# Screening crystals of space group P-1 for a target band gap

One candidate at a time, the band gap is calculated with r2SCAN in GPAW until one of 16 crystals of space group P-1 gives 4.05 eV within 0.20 eV.

Candidates with their known mean atomic mass:

```
candidate,mean atomic mass (u)
HfTiTa4Nb2C8,77.0
ZnH2SO5,19.9
ZrHfSn2O8,52.9
Rb4GeO4,53.2
Zn2PHO5,27.0
VCrB2,31.1
NaLiY2S4,42.0
Ba2Sr2Zr3HfO12,54.7
Zn2PHSe5,62.0
WSnTe2Se2,119.3
BaGe2O5,45.3
Y2Sc4As3Te3,80.4
HfSiGePbO8,51.2
Zr7N4O8,43.3
Mg6ZnCdS8,36.3
CaGe2O5,33.2
```

The choice of candidate relies on earlier results for crystals of space group P-1, in which a higher mean atomic mass mostly came with a smaller band gap. First run on Rb4GeO4: 3.18 eV. A lower mean atomic mass should raise the result. Candidate Zr7N4O8 (43.3 u) gives 3.07 eV. The result for Zr7N4O8 moved away from the target, against the rule of thumb. The mean atomic mass is not all that counts. Being below the target, this result points to a crystal with a lower mean atomic mass. VCrB2, whose mean atomic mass is 31.1 u, gives 0.00 eV. The value for VCrB2 went the wrong way. The mean atomic mass is evidently not the only factor. Since the value is below the target, ZnH2SO5 follows, with its lower mean atomic mass of 19.9 u. It gives 5.20 eV. A straight line through the last two results puts the target at a mean atomic mass of about 22.4 u. Nearest among those left: Zn2PHO5 (27.0 u), giving 4.02 eV. Search complete after five runs: Zn2PHO5, with 4.02 eV.